We ask at which biaxial strain in the (0001) plane the density of In4Sb2PN (R3m) reaches 5.42 g/cm³, within 0.02 g/cm³. We answer this with MACE-MPA-0 calculations in MACE 0.3.16. Calculations are available only at -3, -1.5, 0, +1.5 and +3 %.

The initial setting is +3 %. It yields 5.33 g/cm³.

The current result is too low. It is known that stretching a crystal usually lowers its density. This points to +1.5 %, which yields 5.43 g/cm³. This agrees with the target within the tolerance, and the search ends.